This search varies the pressure for Lu4PdGe8 (Pmm2). The target is a volume per atom of 18.936 Å³, give or take 0.090 Å³. The calculations use CHGNet 0.3.0 in the chgnet package. The settings available for runs are 0, 2.5, 5 and 10 GPa, and no others.

The first run, at 2.5 GPa, gives 19.429 Å³. The value so far is too high. We know that pressure lowers the volume per atom. This points to 10 GPa as the next setting. It gives 18.198 Å³. A linear estimate from the last two runs points to about 5.5 GPa. We run at 5 GPa, the closest setting available. The result is 18.878 Å³. The result lies within the tolerance. No further runs are needed.

Here are the runs described above, listed in the order made.

| pressure (GPa) | volume per atom (Å³) |
|---|---|
| 2.5 | 19.429 |
| 10 | 18.198 |
| 5 | 18.878 |